This section searches 11 crystals of four elements for one with a formation energy of -1.5898 eV/atom. A deviation of 0.0600 eV/atom is allowed. Each candidate is calculated separately with revTPSS in VASP.

The mean atomic mass is already known for every candidate. It is listed in the table below.

| candidate | mean atomic mass (u) |
|---|---|
| Cs2Ga2Br3Cl3 (Fmm2) | 75 |
| SrCaMg4Sb4 (C2/m) | 71 |
| Pb4TeSeS2 (C2/m) | 137 |
| BaSn2PbO6 (Amm2) | 68 |
| Li2SnTeO6 (R3) | 36 |
| Ti2VWSi4 (Pmmm) | 55 |
| Y2Sc3AlN6 (Cm) | 35 |
| Hf2SiGeO8 (Imm2) | 49 |
| VCd2SbAs4 (Pmm2) | 87 |
| Zn3TeSeS (Imm2) | 72 |
| VW3Si4Ge4 (Imm2) | 84 |

Among crystals of four elements, a higher mean atomic mass mostly goes with a higher formation energy. This is known from earlier results. It helps us choose the next candidate.

First, VW3Si4Ge4 is calculated. The result is -0.3235 eV/atom. Since the value is too high, the search moves to a lower mean atomic mass. The next candidate is Li2SnTeO6, with 36 u. It gives -1.6180 eV/atom. The result lies within the tolerance. This crystal is the answer, found after two runs.